**Tuning the density of ScAuSe2 (P3m1) by biaxial strain in the (11-20) plane**

We searched for the biaxial strain in the (11-20) plane that brought the density of ScAuSe2 (P3m1) to 6.679 g/cm³, to within 0.010 g/cm³, using PBEsol calculations in GPAW. Only a fixed set of settings was available for the simulations: -1.2, 0, +1.2 and +2.4 %.

The first run, at 0 %, gave 6.756 g/cm³.

The value so far was too high. Since stretching a crystal usually lowers its density, the next run used +1.2 %, which gave 6.673 g/cm³. That was close enough to 6.679 g/cm³, and the search ended after two runs.